Among 12 crystals with the Heusler structure, a crystal with a maximum zone-centre phonon frequency without LO shift of 397.49 cm⁻¹, within 8.00 cm⁻¹, is sought. Candidates are calculated one after the other with r2SCAN in GPAW 26.7.0. The following table lists the volume per atom of the candidates, taken from earlier calculations.

```
candidate  volume per atom (Å³)
AlFeCo2                   11.40
LiGa2Ag                   16.02
LiIn2Rh                   16.95
LiAl2Pd                   14.00
NaLi2As                   16.48
Li2CdPd                   15.00
LiAg2Sn                   18.19
LiMg2Pt                   16.34
VAlFe2                    11.45
LiAg2Ge                   16.17
TiCo2Bi                   14.44
CsNa2As                   28.74
```

Earlier results for crystals with the Heusler structure show that those with a larger volume per atom mostly have a lower maximum zone-centre phonon frequency without LO shift. This trend is used to guide the choice of candidates.

A first calculation was made for LiIn2Rh, giving 332.99 cm⁻¹. To bring the result up, a candidate with a smaller volume per atom is needed. The next calculation is for LiAl2Pd, with a volume per atom of 14.00 Å³, and gives 442.18 cm⁻¹. A linear estimate from the last two results places the target near a volume per atom of 15.21 Å³. The closest remaining candidate is Li2CdPd, at 15.00 Å³, for which 400.10 cm⁻¹ was obtained. Since this crystal meets the target, it is taken as the result of the search, which required three runs.